Calculations with MACE-MPA-0 in MACE are used to determine the shear strain between [11-20] and [1-100] at which the mean nearest-neighbour distance of ZnS (P6_3mc) equals 2.3510 Å, within 0.0004 Å. Only a limited set of settings is available for the calculations, namely 0, +1.5, +3 and +4.5 %.

The first run, at 0 %, gives 2.3593 Å. A result that is too high was obtained at the extreme setting used first. Hence only the settings on the remaining side need be considered. With +1.5 %, the value 2.3566 Å is found.

A straight line through the last two runs reaches the target at about +4.6 %. The nearest available setting is +4.5 %, which gives 2.3510 Å. This is within the tolerance, and the search is ended.